# Searching films with (001) faces that contain phosphorus for a chosen density of states near the Fermi level

This search goes through 8 films with (001) faces that contain phosphorus to find a density of states near the Fermi level of 0.825 states/eV per atom, within 0.010 states/eV per atom. One candidate is calculated at a time, using r2SCAN in the unnamed code. Earlier calculations give the mean nearest-neighbour distance for each candidate, as listed below.

| candidate | crystal structure | film | mean nearest-neighbour distance (Å) |
|---|---|---|---|
| NbNi4P2(001) | P4_2/mnm | 5.3 Å | 2.260 |
| MgCu4P2(001) | P4_2/mnm | 9.3 Å | 2.311 |
| InP(001) | rock salt | 13.6 Å | 2.714 |
| NbPS(001) | Immm | 6.0 Å | 2.451 |
| YP(001) | rock salt | 11.2 Å | 2.801 |
| NbPSe(001) | Immm | 18.6 Å | 2.534 |
| WP(001) | Pnma | 12.5 Å | 2.450 |
| CuPSe(001) | Pnma | 10.7 Å | 2.210 |

Earlier results for films with (001) faces that contain phosphorus show that those with a larger mean nearest-neighbour distance mostly have a lower density of states near the Fermi level. This guides the choice of the next candidate. YP(001) is calculated first. The result is 0.037 states/eV per atom. Too low. The search moves to a smaller mean nearest-neighbour distance and takes NbNi4P2(001) (2.260 Å). Its result is 0.825 states/eV per atom. That matches the target of 0.825 states/eV per atom, so this is the crystal sought. The search stops here.